For LiSnNO (Pca2_1), which share of Sn replaced by Ge brings the lattice parameter b to 6.76 Å, give or take 0.01 Å? We find out by running MACE-MPA-0 in MACE 0.3.16. Calculations can be done at 0, 25, 50, 75 and 100 % and at no other settings.

Starting at 0 %, we obtain 6.83 Å. We started at the edge of the range and landed too high. From here the search can only go one way, so we try 25 %. This gives 6.75 Å.

This is within the tolerance, and no further runs are needed. If we interpolate between the runs, the value hits 6.76 Å exactly at roughly 21.9 %.